This search looks among 12 crystals that contain antimony for one with a formation energy of −0.173 eV/atom, within 0.010 eV/atom. Candidates are calculated one by one with PBE+D4 in VASP. The following table lists the candidates with their mean atomic mass, known beforehand.

| candidate | structure | mean atomic mass (u) |
|---|---|---|
| Bi2Sb4Te5Se | P3m1 | 135.2 |
| CsLi2Sb | Heusler | 67.1 |
| Sb2Se3 | R-3m | 96.1 |
| BiSb | NiAs type | 165.4 |
| BiSb | P2/m | 165.4 |
| AlSb | NiAs type | 74.4 |
| Sb6Te5Se | P3m1 | 120.6 |
| AlSb | wurtzite | 74.4 |
| Li2CuSb | Heusler | 49.8 |
| Bi5SbTe5Se | P3m1 | 157.0 |
| Sb2Te2Se | R3m | 115.5 |
| Na2Sr6BiSbO12 | R-3 | 49.7 |

Earlier results for crystals that contain antimony show a trend. Those with a higher mean atomic mass mostly have a higher formation energy. We use this to guide the choice.

First, Sb6Te5Se is calculated. The result is −0.132 eV/atom. Too high. A crystal with a lower mean atomic mass is next. Sb2Te2Se has 115.5 u and gives −0.179 eV/atom. This crystal meets the target. The search took two runs.